### Which of the crystals that contain tin has the wanted effective electron mass

This entry looks for an effective electron mass of 0.54 mₑ, to within 0.01 mₑ, among 8 crystals that contain tin, calculating one candidate at a time with PBEsol in GPAW 26.7.0.

Previous calculations give these band gaps for the candidates.

```
candidate   structure  band gap (eV)
BaTi2SnO6        Amm2           1.62
SnO2            I-42d           2.37
SiGeSnO6           P1           2.96
K2SnBr6         Fm-3m           1.04
ZrHf2SnO8       P-4m2           2.61
BaSr2Sn3O9      P-3m1           1.16
SiGe2SnO8          C2           2.93
SnSiO4         C222_1           3.00
```

Within crystals that contain tin, earlier results mostly pair a larger band gap with a larger effective electron mass. The selection follows this.

The search starts with SiGeSnO6, whose effective electron mass comes out at 0.47 mₑ.

Too low. Next is SnSiO4, which has a larger band gap (3.00 eV), giving 0.54 mₑ.

Found it. This crystal meets the tolerance after two runs.